Determination of the thickness of a film with (110) faces that yields a prescribed electron affinity in PbTe (rock salt)

For PbTe (rock salt), the thickness of a film with (110) faces giving an electron affinity of 3.842 eV within 0.020 eV is searched for, using PBE as implemented in VASP. The calculations were carried out on structures that had already been relaxed with LDA. The settings considered here are restricted to 4.5, 9, 13.5 and 18.1 Å.

A first calculation at 4.5 Å gives 3.542 eV.

The first calculation used the setting at one end of the range and gave a value below the target. The search was accordingly restricted to the remaining side, where 13.5 Å yielded 3.941 eV.

The results at 4.5 Å and 13.5 Å enclose the target. A run at 9 Å, between the two, gives 3.829 eV.

With this value, the target of 3.842 eV is met within the tolerance, so the search was ended after three runs.

A complete list of the runs, arranged chronologically, is given in the following table.

```
thickness (Å)  electron affinity (eV)
4.5                             3.542
13.5                            3.941
9                               3.829
```